### The in-plane stress of W2TeO9 (P4/mmm) as a function of biaxial strain in the (001) plane: locating a target value

At what biaxial strain in the (001) plane does the in-plane stress of W2TeO9 (P4/mmm) reach 5.04 GPa, to within 1.00 GPa? We answer this with PBEsol calculations in Quantum ESPRESSO. Calculations are available only at -2, -1, +1 and +2 %, so the answer has to be one of these settings.

The search opens with a run at -2 %, which gives -14.40 GPa.

-1 % is the next choice: the value is too low, and more stretching needs more tensile stress. It yields -6.74 GPa.

A linear estimate based on the last two results gives about +0.5 %. The closest setting available is +1 %, and there the result is 5.73 GPa.

This lies within the tolerance, so 5.04 GPa counts as reached after three runs in total.